### Screening crystals that contain tungsten for a target minimum direct gap

This search looks for a minimum direct gap of 2.5 eV, within 0.1 eV, among 9 crystals that contain tungsten. Each candidate is calculated in turn, using HSE06 in VASP 6.6.1. Structure relaxation was done with PBE+D3(BJ) prior to the calculations listed here. For all candidates, the mean atomic mass is known in advance:

```
candidate         mean atomic mass (u)
W3MoSe2S6 (P3m1)                  83.1
WMoTe2S2 (P3m1)                   99.9
W2Se3S (P3m1)                    106.1
WMoSeS3 (Cm)                      75.8
Cu2WS4 (I-42m)                    62.7
W2SeS3 (P2_1/m)                   90.5
WTeSe (P6_3mc)                   130.1
WMoS4 (Cm)                        68.0
W2TeSe3 (P2_1/m)                 122.0
```

For crystals that contain tungsten, earlier results link the two properties. Those with a higher mean atomic mass mostly have a smaller minimum direct gap. The next candidate is chosen on this basis. First we calculate WTeSe. The minimum direct gap is 1.9 eV. Too low. We pick a candidate with a lower mean atomic mass, W2SeS3 (90.5 u). The result is 1.9 eV. Below the target, so we move to a lower mean atomic mass. Cu2WS4 has 62.7 u and gives 2.6 eV. This is the crystal the search looked for.